I ask which of 10 films that contain oxygen has an ionisation energy of 4.296 eV, within 0.100 eV, and calculate the ionisation energy for one candidate at a time with PBEsol in GPAW. For each candidate, the table gives its mean nearest-neighbour distance from earlier calculations.

\begin{tabular}{lrrr}
\hline
candidate & crystal structure & film & mean nearest-neighbour distance (Å) \\
\hline
GeSnO4(010) & Cmmm & 9.8 Å & 1.938 \\
KTlO(010) & C2/m & 3.6 Å & 2.426 \\
ZrSiO4(001) & I4\_1/a & 5.2 Å & 1.738 \\
MgZnO2(11-20) & R-3m & 4.5 Å & 2.009 \\
Al2CO(11-20) & P-6m2 & 6.9 Å & 1.931 \\
SiO2(100) & Pna2\_1 & 10.2 Å & 1.592 \\
La2SO2(11-20) & P-3m1 & 6.0 Å & 2.421 \\
ZrTiO4(100) & C2 & 9.7 Å & 1.886 \\
RbTlO(100) & P4/nmm & 12.7 Å & 2.286 \\
MgGeO3(0001) & R-3 & 9.2 Å & 1.903 \\
\hline
\end{tabular}

For films that contain oxygen, earlier results show that a lower ionisation energy mostly comes with a larger mean nearest-neighbour distance. This guides my choice among the candidates.

A first calculation, for GeSnO4(010), gives an ionisation energy of 7.187 eV. To bring the value down I take KTlO(010), whose mean nearest-neighbour distance of 2.426 Å is larger. It yields 4.191 eV. A linear estimate from the last two results places the target near a mean nearest-neighbour distance of 2.409 Å. The closest remaining candidate is La2SO2(11-20) (2.421 Å). It gives 4.034 eV. This goes against the rule: La2SO2(11-20) lies further from the target than before. So mean nearest-neighbour distance alone does not settle the matter, and I continue. Since the result lies below the target, I choose a candidate with a smaller mean nearest-neighbour distance. It is RbTlO(100) (2.286 Å), and the result is 3.501 eV. With RbTlO(100) the value moved the wrong way, which shows that mean nearest-neighbour distance is not the only factor. I carry on. Since the result lies below the target, I choose a candidate with a smaller mean nearest-neighbour distance. It is MgZnO2(11-20) (2.009 Å), and the result is 4.325 eV. This crystal fits 4.296 eV, and it ends the search after five runs.